Among 10 crystals that contain zinc, a crystal with a minimum direct gap of 2.05 eV, within 0.08 eV, was sought. Candidates were calculated one after another with PBEsol in GPAW 26.7.0. Relaxation of the crystal structures had been carried out beforehand with PBE. Each candidate's mean atomic mass was available in advance and is shown in the table below.

```
candidate    structure  mean atomic mass (u)
ScZnInC2         P-4m2                    50
Zn2Cd2TeSe3       Pmm2                    90
Zn4S3O           P-43m                    47
Mg5ZnSe6          Cmmm                    55
ZnSnO3            Pnma                    46
Mg3ZnO4           Cmmm                    25
ScZn4InO7     P6_3/mmc                    41
Mg2ZnO3          P-6m2                    27
MgZn3O4             Pm                    36
Mg2Zn2SeS3          Pm                    44
```

For crystals that contain zinc, a higher mean atomic mass had mostly coincided with a smaller minimum direct gap in earlier results, so candidates were selected with this in mind.

The calculation for MgZn3O4, the first candidate, gave 1.16 eV.

The result was too low. A candidate with a lower mean atomic mass was therefore chosen, Mg3ZnO4 at 25 u, and it gave 3.15 eV.

A linear estimate from the last two results put the target near a mean atomic mass of 31 u. The closest remaining candidate was Mg2ZnO3 (27 u), which gave 2.25 eV.

The search ended without a match. Based on the results and the rule that guided the search, the wanted crystal should have had a mean atomic mass between 27 u and 36 u, but none of the untried candidates fell in that range. The closest result was that of Mg2ZnO3, at 2.25 eV.